The question addressed here is what pressure gives KLiSe (P4/nmm) a band gap of 3.1 eV, within 0.1 eV. It is answered by a sequence of WC calculations in PySCF. The calculations start from structures that had already been relaxed at the PBEsol level. Calculations are available only at the following settings: 0, 1.5, 3 and 4.5 GPa.

The search begins at 0 GPa, where the result is 2.5 eV. At the extreme setting used first, the value was too low. This leaves only the settings on one side to be tried. The run at 3 GPa gives 2.9 eV. A linear estimate based on the last two results places the target near 4.5 GPa. The closest setting that can be used is 4.5 GPa, and it yields 3.1 eV. With this result inside the tolerance, the search is complete after three runs.

A complete list of the runs, arranged in the order in which they were made, is given in the table below.

```
pressure (GPa)  band gap (eV)
0                         2.5
3                         2.9
4.5                       3.1
```